**A search among crystals of space group R-3m for a given maximum zone-centre phonon frequency without LO shift**

The study searches 11 crystals of space group R-3m for one with a maximum zone-centre phonon frequency without LO shift of 633.14 cm⁻¹, within 10.00 cm⁻¹. We compute the maximum zone-centre phonon frequency without LO shift for one candidate after another, using PBE in VASP. The table below lists the mean nearest-neighbour distance of every candidate from earlier calculations.

| candidate | mean nearest-neighbour distance (Å) |
|---|---|
| Y2ScAlN4 | 2.279 |
| InAlN2 | 2.158 |
| SrCaF4 | 2.414 |
| LiInF4 | 2.150 |
| Al2AsP | 2.568 |
| YAlN2 | 2.219 |
| Na2BrCl | 2.904 |
| InAg3O2 | 2.138 |
| CuAg3O2 | 1.967 |
| YSc4N5 | 2.290 |
| LiScF4 | 2.124 |

Among crystals of space group R-3m, a larger mean nearest-neighbour distance mostly goes with a lower maximum zone-centre phonon frequency without LO shift, according to earlier results. The search uses this to pick the next candidate.

The search starts with YSc4N5 and yields 612.34 cm⁻¹. The value falls short, so we move to Y2ScAlN4, with a smaller mean nearest-neighbour distance of 2.279 Å. It returns 626.65 cm⁻¹. With this result the search finds its crystal and stops after two runs.